## Selecting a crystal by its transverse speed of sound from among crystals that contain copper

Which of the 8 crystals that contain copper reaches a transverse speed of sound of 2.41 km/s, within 0.03 km/s? The candidates are calculated in turn with PET-OMAD-S, using UPET 0.3.1. The volume per atom of each candidate is known from earlier calculations and is listed in the following table.

| candidate | structure | volume per atom (Å³) |
|---|---|---|
| Cu2AgRu | P3m1 | 13.339 |
| Cu2Sb | P4/nmm | 15.767 |
| KCu2Se2 | I4/mmm | 20.636 |
| Cu2HgPbSeS3 | Cc | 22.318 |
| Ta2AlCu | Pmmm | 15.443 |
| Ga4Cu2P2Se3S | C2 | 20.428 |
| Ca2CuO3 | Immm | 12.223 |
| Hf3Cu4As2 | P-62m | 15.102 |

Among crystals that contain copper, a larger volume per atom has mostly been found together with a lower transverse speed of sound in earlier results. The search makes use of this.

The calculation for Cu2Sb, the first candidate, yields 2.01 km/s.

This is too low, so a crystal with a smaller volume per atom is chosen next: Cu2AgRu, with a volume per atom of 13.339 Å³. It gives 2.22 km/s.

The value is below the target, which points to a smaller volume per atom. Accordingly, Ca2CuO3 (volume per atom 12.223 Å³) is calculated and gives 3.93 km/s.

In total, three runs were carried out. Their results, like the rule used to choose candidates, indicate that the wanted crystal should have a volume per atom between 12.223 Å³ and 13.339 Å³. Since no untried candidate lies within these bounds, the search stops at this point. The nearest value obtained was 2.22 km/s, for Cu2AgRu.